For Mg2TiGeO6 (R3), the goal is a minimum direct gap of 3.508 eV within 0.010 eV, and the pressure that gives it is sought through PBE calculations in SIESTA 5.4.2. Structures used here come from an earlier relaxation with r2SCAN. Runs are possible at 0, 5, 10, 15 and 20 GPa only, so the answer has to be one of these settings.

The search begins at 20 GPa, with a result of 3.609 eV. With the first setting already at the limit of the range and its result too high, every remaining candidate lies on one side. Next in line is 15 GPa, with a result of 3.541 eV.

That step was in the right direction yet too small. Going further, to 10 GPa, gives 3.467 eV. Between 10 GPa and 15 GPa, two neighbouring settings, the result passes through 3.508 eV, but neither one lies within the tolerance. The nearest result is 3.541 eV for 15 GPa. A straight line between them would reach the target at roughly 12.8 GPa.